**Density of Cd2SeS (R3m) as a function of share of S replaced by Te**

At which share of S replaced by Te does the density of Cd2SeS (R3m) come to 5.769 g/cm³, within 0.020 g/cm³? Calculations with Stillinger-Weber in LAMMPS 22 Jul 2025 give the answer. Calculations are available only at the following settings: 0, 25, 50, 75 and 100 %.

A first calculation at 100 % yields 5.828 g/cm³. With the first run at the edge of the range and its value too high, there is just one direction left. We continue with 50 % and obtain 5.605 g/cm³. The target is now bracketed by 50 % and 100 %. We continue at 75 %, between these two, which gives 5.724 g/cm³. The closest result is 5.724 g/cm³, obtained with 75 %. That setting and its neighbour form the pair 75 % and 100 %, whose results bracket 5.769 g/cm³ without either falling within the tolerance. A straight line between them meets the target at approximately 86 %.